Goal: the strain along [100] under uniaxial stress at which the density of MnFeGe2 (P2_1) reaches 8.130 g/cm³, within 0.006 g/cm³. Calculations use PBE in the unnamed plane-wave code. The available settings are -1.6, -0.8, 0, +0.8 and +1.6 %. No others can be run.

Starting point: -0.8 %. Result: 8.159 g/cm³. Stretching a crystal usually lowers its density. The value so far is too high. So +0.8 % is tried next. It gives 8.094 g/cm³. By a straight line through the last two results, the target lies near -0.09 %. 0 % is the closest setting available. It yields 8.127 g/cm³. This is within the tolerance. The search ends here.